# Locating the pressure that sets the band gap of CaMgC2O6 (R-3)

Calculations with PBEsol in VASP 6.6.1 were used to find the pressure at which CaMgC2O6 (R-3) has a band gap of 5.088 eV, within 0.006 eV. Runs can be performed at 0, 4, 8 and 12 GPa, and at no other setting.

At 0 GPa, the first calculation gave 5.027 eV. The search began at an extreme setting. That run gave a value below the target. All remaining candidates therefore lie on one side. The next run, at 8 GPa, gives 5.103 eV. The target lies between the results at 0 GPa and 8 GPa, so the next run was at 4 GPa, between them. It gave 5.071 eV. No available setting meets the tolerance. The results for 4 GPa and 8 GPa, two adjacent settings, lie on either side of 5.088 eV. The better of these is 8 GPa, giving 5.103 eV. Interpolating linearly between them, the target would be reached at about 6.1 GPa.